Our question is this: which share of Ta replaced by Nb brings the band gap of Ta2O5 (Pbam) to 2.86 eV, to within 0.03 eV? To find out, we run calculations with PBEsol in VASP. The available settings are 0, 25, 50, 75 and 100 %, and runs can only be done at these values.

Our first run is at 75 %. It gives 2.59 eV. Too low. To see which way the value moves, we need a second run, this time at 100 %. It gives 2.52 eV. Since the value moved away from the target, the next run is at 25 % instead, on the other side. It gives 2.79 eV. With a straight line through the two latest results, we expect the target near 6 %. The nearest setting we have is 0 %, and there we get 2.94 eV. So the search ends without a match. The target, 2.86 eV, lies between the results of the neighbouring settings 0 % and 25 %, and neither is close enough. Of the two, 25 % comes closest with 2.79 eV. If we join the two results with a straight line, it crosses the target at about 13 %.